The question addressed is which strain along [010] under uniaxial stress brings the volume per atom of GaCuAsCl (Cc) to 24.14 Å³, within 0.02 Å³. Answers are obtained from MACE-MPA-0 calculations carried out in MACE. Calculations are available only at the following settings: -1.5, -0.75, 0, +0.75 and +1.5 %.

A first calculation is made at 0 % and returns 24.04 Å³. So far the value is too low. It is known that stretching a crystal usually gives it more volume. The search therefore moves to +1.5 %, and the result is 24.22 Å³.

According to a linear estimate based on the last two runs, the target should be met at about +0.83 %. At +0.75 %, the nearest setting that can be used, the result is 24.13 Å³. The result lies within the tolerance, so the search is concluded.